The aim is to find the biaxial strain in the (001) plane at which the band gap of YScAl4N6 (Cm) comes to 1.853 eV, within 0.004 eV, using r2SCAN calculations in VASP. Calculations can be carried out only at the following settings: -1.5, -0.75, 0, +0.75 and +1.5 %.

At +1.5 %, the first run gives 1.793 eV. With the first run at the end of the available range and its result too low, all remaining candidates lie on one side. +0.75 % is tried next and gives 1.801 eV. A run further on, at 0 %, follows because the last step went the right way but stopped short. It gives 1.816 eV. Next, a linear estimate through the last two runs gives about -1.85 %, so the run is made at -1.5 %, the nearest available. It gives 1.879 eV. A straight line through the last two runs reaches the target at about -0.88 %. The nearest available setting is -0.75 %, which gives 1.850 eV. The search is complete, since this value is within the tolerance.